**SiC (zinc blende): the thickness of a hydrogen-capped film with (110) faces for a given ionisation energy**

At which thickness of a hydrogen-capped film with (110) faces does the ionisation energy of SiC (zinc blende) reach 5.017 eV, within 0.006 eV? Calculations with PBE in GPAW answer this. The structures were not relaxed with the method used here. They were relaxed with PBEsol first. Results can be obtained at 4.6, 7.7, 10.8 and 13.9 Å only.

At 13.9 Å, the first calculation gives 5.003 eV.

The first run used an end setting. Its result is too low. So the remaining candidates all lie on one side. The run at 10.8 Å comes next. It yields 5.018 eV.

This is within the tolerance. The search ends.